**Picking a crystal by its surface energy from among films with (10-10) faces that contain aluminium**

My aim was a crystal with a surface energy of 0.7 J/m², within 0.1 J/m², chosen from 12 films with (10-10) faces that contain aluminium. I calculated each candidate's surface energy in turn with PBE in VASP. Earlier calculations already give the mean nearest-neighbour distance of each candidate, and I have collected them in the table below.

| candidate | crystal structure | film | mean nearest-neighbour distance (Å) |
|---|---|---|---|
| AlIn2P3(10-10) | P-3m1 | 6.6 Å | 2.555 |
| Al2InN3(10-10) | P-3m1 | 10.5 Å | 1.968 |
| ZrAlNi(10-10) | P-62m | 6.0 Å | 2.544 |
| AlSb(10-10) | wurtzite | 15.2 Å | 2.673 |
| Al5GaN6(10-10) | P31m | 4.7 Å | 1.837 |
| AlNi(10-10) | R-3m | 3.9 Å | 2.400 |
| MgAl(10-10) | R-3m | 4.4 Å | 2.886 |
| AlN(10-10) | wurtzite | 8.1 Å | 1.830 |
| AlCu(10-10) | R-3m | 6.4 Å | 2.508 |
| TaAl(10-10) | R-3m | 6.7 Å | 2.775 |
| Al3Ni2(10-10) | P-3m1 | 3.5 Å | 2.398 |
| ScAlN2(10-10) | R-3m | 5.3 Å | 1.908 |

To pick the next candidate, I leaned on a pattern seen in earlier results for films with (10-10) faces that contain aluminium: where the mean nearest-neighbour distance is larger, the surface energy is mostly lower. First up is ZrAlNi(10-10), with a surface energy of 2.1 J/m². The result is above the target, so I picked TaAl(10-10), whose mean nearest-neighbour distance is larger at 2.775 Å. It gives 1.9 J/m². Since the value is too high, I chose MgAl(10-10), with a mean nearest-neighbour distance of 2.886 Å, which is larger. The result is 0.8 J/m². This is the crystal I was looking for, and the search ends after three runs.